# A survey of crystals of space group C2/m that contain nickel in search of a wanted density of states near the Fermi level

Suppose we need a crystal with a density of states near the Fermi level of 0.905 states/eV per atom, within 0.020 states/eV per atom, from a set of 8 crystals of space group C2/m that contain nickel. Calculations with PBEsol in CP2K are done for one candidate after another.

The mean atomic mass of each candidate is already known and is listed below.

```
candidate  mean atomic mass (u)
Ni3Sn4                    92.99
Fe5Ni2                    56.66
Fe3Ni2Pt                  80.00
NiRu                      79.88
In2Ni3Sb2                 92.75
Ni3Sn2Sb2                 93.86
In2Ni3Bi2                117.67
FeCo2Ni                   58.10
```

Earlier results for crystals of space group C2/m that contain nickel show that those with a higher mean atomic mass mostly have a lower density of states near the Fermi level. This guides the choice of the next candidate.

The search opens with Ni3Sn4, whose density of states near the Fermi level is 0.403 states/eV per atom. The result is too low. Following the rule of thumb, we pick Fe5Ni2, which has a lower mean atomic mass of 56.66 u, and obtain 0.917 states/eV per atom. This crystal is the one we were looking for, found after two runs.